The question is which of 11 crystals of space group C2/m has a volume per atom of 22.0 Å³, within 0.8 Å³. The volume per atom is calculated with LDA in VASP, one candidate at a time. The mean atomic mass is already known for every candidate, as listed below.

| candidate | mean atomic mass (u) |
|---|---|
| In2Se3 | 93 |
| Ga2O3 | 37 |
| CrBr2 | 71 |
| Si3Sn | 51 |
| LiHF2 | 11 |
| Te | 128 |
| MgF2 | 21 |
| TaSb2 | 141 |
| InSe | 97 |
| Bi | 209 |
| Mg2C3 | 17 |

Looking at earlier results for crystals of space group C2/m, the ones with a higher mean atomic mass mostly show a larger volume per atom, so the mean atomic mass serves as a guide in the choice.

1. Starting with LiHF2, the result is 7.7 Å³.
2. That is too low, so the next candidate should have a higher mean atomic mass: Te, with 128 u. It gives 30.6 Å³.
3. Drawing a straight line through the last two points, the target sits near a mean atomic mass of 84 u. The closest remaining crystal is In2Se3, at 93 u, which gives 24.4 Å³.
4. A straight line through the last two results puts the target at a mean atomic mass of about 79 u. Of the remaining candidates, CrBr2 comes nearest (71 u), and it gives 23.2 Å³.
5. Fitting a straight line to the last two results gives a mean atomic mass of about 49 u. The remaining candidate closest to that is Si3Sn (51 u), and it comes out at 22.7 Å³.

So this crystal is the one, found after five runs.